The task is to find a crystal among 9 crystals that contain scandium whose density of states near the Fermi level is 0.61 states/eV per atom. A deviation of 0.02 states/eV per atom is allowed. We calculate one candidate after another with PBEsol in VASP.

Previous calculations provide the mean nearest-neighbour distance for all candidates. They are listed in the following table.

```
candidate          mean nearest-neighbour distance (Å)
YScGaAu (F-43m)                                   2.99
ScGaSb2 (R-3m)                                    2.88
ScTaCd2As2 (F222)                                 2.78
ScGe2BiO6 (Amm2)                                  1.99
Sc3B2N5 (I4/mmm)                                  1.80
ScTaIn2As2 (F222)                                 2.79
ScAs (P6_3/mmc)                                   2.66
Sc3IrC4 (Immm)                                    1.88
Sc2AlSi2 (Immm)                                   2.56
```

The choice is guided by earlier results for crystals that contain scandium. In those, the mean nearest-neighbour distance and the density of states near the Fermi level mostly increase together. A larger mean nearest-neighbour distance therefore points to a higher density of states near the Fermi level. We start with Sc3B2N5. The result is 0.21 states/eV per atom. The last result is too low. We therefore try Sc2AlSi2, whose mean nearest-neighbour distance of 2.56 Å is larger. This gives 0.50 states/eV per atom. Draw a straight line through the last two points. It meets the target at a mean nearest-neighbour distance of about 2.85 Å. We take ScGaSb2, with 2.88 Å, which gives 0.62 states/eV per atom. ScGaSb2 meets the target with 0.62 states/eV per atom. The search took three runs.